## Which pressure brings CaSi (Cmcm) to the target volume per atom?

This part looks for the pressure that gives CaSi (Cmcm) a volume per atom of 23.025 Å³, within 0.100 Å³. All runs use PBEsol in the unnamed code. Calculations are only available at the following settings: 0, 2, 4, 6 and 8 GPa.

Our first run is at 4 GPa and gives 21.627 Å³.

With the value too low at this point, the physics helps: pressure lowers the volume per atom. Following that, the next setting is 2 GPa, which gave 22.267 Å³.

A linear estimate based on the last two runs gives about -0.4 GPa. The closest available choice is 0 GPa, which yields 23.014 Å³.

That is within the tolerance, so the search stops here.